Among 11 crystals that contain germanium, one with a density of 7.7 g/cm³ within 0.2 g/cm³ is sought. PBEsol calculations in VASP, one candidate at a time.

Already known mean atomic mass per candidate:

```
candidate	mean atomic mass (u)
HfSiGe2O8 (Pmmm)	39.99
Ge3Pb4C (Amm2)	132.34
Si3Ge2 (R3m)	45.90
Hf3Ge3N8 (Imm2)	61.82
Sr3CdSiGe4 (Cm)	77.10
Ir6GeAs (R-3m)	162.61
Ge4Te3SeS4 (R3m)	73.38
SiGeSnO6 (P1)	35.05
SiGeS2O2 (C2)	32.81
Mg4SiGeSn2N8 (P1)	34.21
CaGe2 (CdI2 type)	61.78
```

Previous results for crystals that contain germanium mostly pair a higher mean atomic mass with a higher density, and candidates are chosen accordingly.

1. Starting with Ge4Te3SeS4: density 5.2 g/cm³.
2. Below the target, so a higher mean atomic mass is tried next. Ge3Pb4C, at 132.34 u, gives 7.8 g/cm³.

Match found after two runs: this crystal meets 7.7 g/cm³ within tolerance.